# Locating a target minimum direct gap within a set of crystals of space group Pm-3m that contain oxygen

We sought which of 9 crystals of space group Pm-3m that contain oxygen has a minimum direct gap of 3.1 eV, within 0.2 eV, calculating the minimum direct gap one candidate at a time with PBEsol in Quantum ESPRESSO.

For every candidate, the mean atomic mass was available beforehand and is given below.

```
candidate,mean atomic mass (u)
Li3ClO,14.45
K3BrO,42.64
Mg3CdO4,31.17
Na3ClO,24.08
ZrHf3O8,62.89
Hf3SnO8,65.18
Li3OF,11.16
Na3AgO,38.57
Li3BrO,23.34
```

Among crystals of space group Pm-3m that contain oxygen, a higher mean atomic mass has mostly gone with a smaller minimum direct gap in earlier results, and the choice of candidates is guided by this.

Calculated first, K3BrO has a minimum direct gap of 0.9 eV. Being too low, this led us to a candidate with a lower mean atomic mass, namely Li3BrO (23.34 u), for which the calculation gives 4.3 eV. On a linear estimate, the target should be met at a mean atomic mass near 30.15 u. Mg3CdO4, with a mean atomic mass of 31.17 u, is the nearest of the remaining crystals and gives 3.0 eV. This crystal is therefore the one that was looked for, and the search ends after three runs.